Screening films with (100) faces for a target ionisation energy

Among 13 films with (100) faces, one with an ionisation energy of 5.799 eV within 0.080 eV is sought. r2SCAN calculations in VASP 6.6.1, one candidate at a time. Known band gaps of the candidates, taken from earlier calculations, are listed below.

```
candidate	crystal structure	film	band gap (eV)
Ga2In3As5(100)	Imm2	6.3 Å	0.7
AlGa2N3(100)	Imm2	7.9 Å	2.2
KNa2AsO4(100)	I-42m	11.5 Å	4.0
Ga2In3P5(100)	I-4m2	6.0 Å	0.7
In3SbAs2(100)	I-4m2	4.4 Å	1.3
SiGe5(100)	I-4m2	6.0 Å, H-capped	1.7
SrBrF(100)	P4/nmm	8.3 Å	5.0
ZnCdHgTe3(100)	Imm2	9.0 Å	1.4
Al2O3(100)	C2/m	5.7 Å	5.2
PdP2(100)	C2/c	5.9 Å	0.2
HfTiO4(100)	I-4m2	5.8 Å	3.0
Al2B3As5(100)	C2	16.5 Å	1.1
Al3Ga2Sb5(100)	Imm2	6.5 Å	0.3
```

Earlier results for films with (100) faces show that a larger band gap mostly goes with a higher ionisation energy. This guides the choice of candidates.

The first candidate, KNa2AsO4(100), gives 6.578 eV. Above the target, so a smaller band gap is tried next. HfTiO4(100), at 3.0 eV, gives 6.914 eV. Contrary to the rule of thumb, HfTiO4(100) moved the result away from the target. Something besides band gap matters here. The search goes on. Since the value exceeds the target, I took Ga2In3As5(100), whose band gap is smaller at 0.7 eV. The result was 5.214 eV. A straight line through the last two results gives a band gap of about 1.5 eV. The nearest candidate left, ZnCdHgTe3(100) with 1.4 eV, gives 5.306 eV. Since the result falls short, the next pick has a larger band gap: AlGa2N3(100) at 2.2 eV, yielding 5.799 eV. The search ends with AlGa2N3(100) at 5.799 eV, meeting 5.799 eV after five runs.